This part looks for a crystal among 9 sheets that contain hydrogen whose ionisation energy is 5.0 eV, with a tolerance of 0.1 eV. Candidates are calculated one after the other with LDA, using SIESTA 5.4.2. From previous calculations, the band gap is known for all of the candidates. These values are collected in the table.

| candidate | form | band gap (eV) |
|---|---|---|
| MgB2H8 | single layer | 5.3 |
| ZnH2O2 | single layer | 2.7 |
| CaH2O2 | single layer | 4.2 |
| Si3H | single layer | 0.8 |
| Y2MgH8 | single layer | 2.5 |
| MgH2O2 | single layer | 3.9 |
| LiHO | 4 layers | 4.2 |
| MgAl2H8 | single layer | 4.3 |
| CdH2O2 | single layer | 2.4 |

Earlier results for sheets that contain hydrogen show that those with a larger band gap mostly also have a higher ionisation energy. This was used to guide the choice of candidates.

For the first candidate, ZnH2O2, the calculated ionisation energy is 3.9 eV. Since the result is below the target, a crystal with a larger band gap is chosen next. This is MgH2O2, whose band gap is 3.9 eV, and it gives 4.6 eV. A linear estimate points to a band gap of about 4.6 eV. Among the remaining crystals, MgAl2H8 is closest (4.3 eV). For it, 7.7 eV is found. Since the result is above the target, a crystal with a smaller band gap is chosen next. This is CaH2O2, whose band gap is 4.2 eV, and it gives 5.0 eV. This is within the tolerance of the target, so this crystal is the one that was looked for.